This study identifies, by calculation, the biaxial strain in the (001) plane required for the density of Sc3InN4 (Pm-3m) to equal 5.585 g/cm³ within 0.010 g/cm³. All runs use PBEsol as implemented in Quantum ESPRESSO 7.5. The search is restricted to the discrete settings -1, 0, +1 and +2 %.

At +1 %, the first run returns 5.436 g/cm³. The present value is too low. Because stretching a crystal usually lowers its density, the appropriate next setting is -1 %, and this yields 5.585 g/cm³. This value meets the target within the tolerance, and no further calculations are required.